Calculations (PBE, GPAW) are used to find at which pressure the lattice parameter a of SnPbO3 (cubic perovskite) equals 4.118 Å, to within 0.004 Å. Runs are possible only at the following settings: 0, 3, 6 and 9 GPa.

Starting at 3 GPa, a value of 4.088 Å is found. The value so far is too low. Since pressure usually shortens the lattice parameters, the next setting was taken on the side this indicates: 0 GPa, which gave 4.115 Å. The result lies within the tolerance of the target, so the search was ended after two runs.